The volume per atom of CoNiPt2Si4 (Pm) as a function of pressure, and where it hits the target

Target: a volume per atom of 13.070 Å³ for CoNiPt2Si4 (Pm), with a tolerance of 0.040 Å³. The setting to vary is the pressure, and the calculations use r2SCAN in VASP 6.6.1. We can only run the calculations at 0, 1.5, 3 and 6 GPa.

We start at 0 GPa and get 13.371 Å³. Our value is too high, and pressure lowers the volume per atom. The search therefore moves to 3 GPa, where we get 13.177 Å³. The linear estimate from the last two runs puts the target near 4.7 GPa. We run at 6 GPa, the closest setting available, and get 12.998 Å³. The search stops here. The results for 3 GPa and 6 GPa, adjacent settings, enclose the target of 13.070 Å³, but neither is close enough. We record 6 GPa, with 12.998 Å³, as the closest, and estimate by linear interpolation that the target would be reached at about 4.8 GPa.